At which share of N replaced by As does the lattice parameter c of AlGa2N3 (Pm) come to 9.351 Å, within a tolerance of 0.100 Å? To answer this, a series of PBEsol calculations was run in the unnamed code. Calculations are available only at 0, 66.7, 83.3 and 100 %, so the answer can be given only in terms of these settings.

The first run, at 0 %, gives 7.721 Å.

With the first run at one end of the range producing a value that was too low, only settings lying on one side were left to examine. Of these, 66.7 % came next, and the result was 9.087 Å.

The last two runs, joined by a straight line, suggest that the target lies at about 80 %. The next run therefore uses 83.3 %, the nearest setting available, and gives 9.417 Å.

This lies within the tolerance of the target, and the search therefore ends here.